**Locating a crystal with a given ionisation energy among films with (11-20) faces that contain tellurium**

Here the search runs over 9 films with (11-20) faces that contain tellurium, seeking an ionisation energy of 4.821 eV within 0.050 eV. We compute one candidate at a time, with PBEsol in VASP. Earlier calculations give the following values of mean nearest-neighbour distance for the candidates.

| candidate | crystal structure | film | mean nearest-neighbour distance (Å) |
|---|---|---|---|
| CdSnTe2(11-20) | R-3m | 8.7 Å | 2.8548 |
| MgHgTeSe(11-20) | P3m1 | 8.9 Å | 2.6139 |
| NaSbTeSe(11-20) | R3m | 4.2 Å | 2.6870 |
| MgCdTe2(11-20) | R3m | 6.9 Å | 2.7538 |
| LiSbTe2(11-20) | R-3m | 4.3 Å | 2.7400 |
| Ge4SnTe4Se(11-20) | R3m | 6.3 Å | 2.6598 |
| In2TeC(11-20) | R3m | 7.9 Å | 2.3223 |
| HfTeO(11-20) | P3m1 | 7.1 Å | 2.2119 |
| Cd5TeS4(11-20) | R3m | 8.4 Å | 2.5058 |

For films with (11-20) faces that contain tellurium, previous results suggest that the ionisation energy is mostly lower where the mean nearest-neighbour distance is larger. The choice is guided by this.

1. We calculate NaSbTeSe(11-20) first and obtain 4.509 eV.
2. That is too low, so next we take a crystal with a smaller mean nearest-neighbour distance: MgHgTeSe(11-20), whose mean nearest-neighbour distance is 2.6139 Å. It gives 5.700 eV.
3. From a straight line through the last two results, the target should lie at a mean nearest-neighbour distance of about 2.6679 Å. Among the remaining crystals, Ge4SnTe4Se(11-20) is closest with 2.6598 Å. Its result is 4.727 eV.

It is worth recording where this search finishes. The bounds on the mean nearest-neighbour distance are 2.6139 Å and 2.6598 Å, fixed by the results so far and by the guiding rule, and no untried crystal falls between them. The best we managed was 4.727 eV, for Ge4SnTe4Se(11-20), after three runs in total.